The aim here is to find the biaxial strain in the (0001) plane that gives WMoSe4 (P-3m1) a density of 8.315 g/cm³, within 0.010 g/cm³. All runs use GFN1-xTB, in tblite 0.8.0. The available runs are limited to 0, +0.5, +1 and +1.5 %.

At 0 %, the first run gives 8.531 g/cm³.

So far the value is too high. It is known that stretching a crystal usually lowers its density. The search therefore moves to +1 %, which gives 8.385 g/cm³.

By a linear estimate from the last two runs, the target lies at about +1.48 %. The next run is at +1.5 %, the closest setting. It gives 8.313 g/cm³.

The result is close enough to the target. The search took three runs.